## Dependence of the volume per atom of TiSi (Pnma) on strain along [001] under uniaxial stress

Sought: the strain along [001] under uniaxial stress that gives TiSi (Pnma) a volume per atom of 14.805 Å³ ± 0.010 Å³. Method: MACE-MPA-0. Program: MACE 0.3.16. Calculations are available only at -1, 0, +1 and +2 %.

At -1 %, the calculation yields 14.642 Å³.

The result is too low. The next setting, +1 %, was taken on the side indicated by the fact that stretching a crystal usually gives it more volume. It gave 14.800 Å³.

The deviation from the target 14.805 Å³ is within the tolerance, so the search stops here.